Using UPET and PET-OMat-S+D3(BJ), a series of runs was performed on HfTi3O8 (C2/m) to locate the strain along [001] under uniaxial stress at which its transverse strain equals -0.515 % within 0.060 %. The setting may take the values -1.5, -0.75, +0.75 and +1.5 % and no others.

The value obtained at -0.75 %, the starting point, is 0.292 %. The result up to this point is too high. Given that a crystal that is stretched in one direction usually shrinks across it, the setting +0.75 % is taken next, and it gives -0.284 %.

The last two runs, joined by a straight line, point to approximately +1.35 %. At +1.5 %, the closest available setting, the value is -0.549 %. This agrees with the target of -0.515 % within the tolerance, and the search ends after three runs.